At which biaxial strain in the (11-20) plane does GaBP2 (P3m1) reach a strain normal to the plane of -0.4 %, within 0.1 %? We settle this with PBEsol calculations done in ABINIT. The setup allows runs at -1.6, -0.8, +0.8 and +1.6 % only, and nothing in between.

Our first calculation was done at -1.6 %. It gives 0.9 %.

Our current value was too high. Physics helps here: a crystal that is stretched in a plane usually gets thinner across it. That fixes the side of the next setting, +0.8 %, and the run there gave -0.4 %. That meets the target of -0.4 % within the tolerance, which ends the search after two runs.